For Ti2I3Cl3 (Pm) we set out to find the share of I replaced by Br at which its formation energy reaches -1.3999 eV/atom, within 0.0090 eV/atom, by calculation with PBE+D3(BJ) in VASP 6.6.1. The set of settings we were able to run comprises 0, 33.3, 66.7 and 100 % and nothing else.

The first run, at 33.3 %, gave -1.4514 eV/atom. Since the value was below the target and one run alone gave no indication of direction, we tried 66.7 % next and obtained -1.5143 eV/atom. A linear estimate from the latest two points places the target at roughly 6 %, and the run at the nearest setting, 0 %, returned -1.3954 eV/atom. The result matches the target of -1.3999 eV/atom within the tolerance, and with three runs made the search was finished.